Finding the right biaxial strain in the (10-10) plane for a target density in SiO2 (P3_221)

At which biaxial strain in the (10-10) plane does the density of SiO2 (P3_221) come to 2.67 g/cm³, within 0.01 g/cm³? I tried to answer this with rigid-ion Morse calculations in LAMMPS. The settings available to me were limited to -1.2, 0, +1.2 and +2.4 %.

At 0 %, the result is 2.62 g/cm³. So far the value was too low. It is well established that stretching a crystal usually lowers its density, so the next setting to try was -1.2 %, and it gave 2.67 g/cm³. This falls within the tolerance, and I stopped there.